Films with (11-20) faces screened for a given surface energy

The task was to find which of 11 films with (11-20) faces had a surface energy of 1.98 J/m², within 0.07 J/m². The surface energy was calculated with PET-OMat-S in UPET for one candidate at a time.

Earlier calculations had given the mean nearest-neighbour distance for every candidate. The values were as follows.

```
candidate            crystal structure   film  mean nearest-neighbour distance (Å)
ZnInNiSb(11-20)                   P3m1  8.5 Å                                2.544
In5AsP4(11-20)                     R3m  6.4 Å                                2.572
Mg2AsI(11-20)                      R3m  8.9 Å                                2.614
FeCoNi(11-20)                     P3m1  3.7 Å                                2.351
Al3SbAs2(11-20)                   P3m1  4.2 Å                                2.460
HfAl(11-20)                    WC type  9.2 Å                                2.824
GaAl3N4(11-20)                    P3m1  6.3 Å                                1.842
Al2Ga3Sb2As3(11-20)                R3m  8.3 Å                                2.513
InNiCu(11-20)                     P3m1  4.3 Å                                2.562
CoCu(11-20)                    WC type  6.1 Å                                2.378
NbVC2(11-20)                     P-6m2  4.4 Å                                2.011
```

For films with (11-20) faces, earlier results had shown that the mean nearest-neighbour distance and the surface energy mostly moved in opposite directions, with a larger mean nearest-neighbour distance giving a lower surface energy. We relied on this when choosing.

The first candidate was Al2Ga3Sb2As3(11-20), whose surface energy came out at 0.49 J/m².

That was too low, so a crystal with a smaller mean nearest-neighbour distance came next: NbVC2(11-20), whose mean nearest-neighbour distance was 2.011 Å. It gave 2.46 J/m².

That was too high, so a crystal with a larger mean nearest-neighbour distance came next: FeCoNi(11-20), whose mean nearest-neighbour distance was 2.351 Å. It gave 2.36 J/m².

Because the last result was too high, Al3SbAs2(11-20), with a larger mean nearest-neighbour distance of 2.460 Å, was calculated next and gave 0.49 J/m².

A linear estimate based on the last two results gave a mean nearest-neighbour distance of about 2.373 Å. CoCu(11-20), with 2.378 Å, came nearest of the candidates left and gave 1.97 J/m².

The calculation for CoCu(11-20) gave 1.97 J/m², which met the target of 1.98 J/m². In total, five runs were needed.